To find the biaxial strain in the (001) plane that gives WO3 (ReO3 type) a volume per atom of 14.373 Å³ (within 0.050 Å³), I ran a series of PBE calculations in Quantum ESPRESSO 7.5. The set of settings is fixed at -2, -1, 0, +1 and +2 %, and runs outside that set are not possible.

A first run at 0 % comes out at 14.091 Å³.

So far the result is too low, and because stretching a crystal usually gives it more volume, the search moves to +2 %. That run gives 14.619 Å³.

Drawing a straight line through the last two points puts the target near +1.1 %. I used +1 %, the closest available setting, and got 14.353 Å³.

This result is close enough to 14.373 Å³, and the search ends after three runs.